# Screening crystals of two elements for a target mean nearest-neighbour distance

Among 9 crystals of two elements, a crystal with a mean nearest-neighbour distance of 2.326 Å, within 0.020 Å, is sought. Each candidate is calculated in turn with r2SCAN using the unnamed plane-wave code. For every candidate, the mean atomic mass is known in advance, as listed here.

```
candidate	mean atomic mass (u)
GaP (rock salt)	50.3
Mn3Ir (P6_3/mmc)	89.3
Rh5Mo (P-62m)	101.8
Mo3Sn (Pm-3n)	101.6
TaV (P-3m1)	115.9
LiAu8 (I4/mmm)	175.9
V5S4 (I4/m)	42.6
In3Rh2 (P-3m1)	110.1
Nb2W (CdI2 type)	123.2
```

Earlier results for crystals of two elements show that a higher mean atomic mass mostly comes with a larger mean nearest-neighbour distance. This trend guides the choice of candidates.

First, TaV is calculated. Its mean nearest-neighbour distance is 2.626 Å. Too high. Moving to a lower mean atomic mass, the next candidate is V5S4 (42.6 u), with a result of 2.339 Å. The result agrees with the target of 2.326 Å within the tolerance. The search ends with this crystal.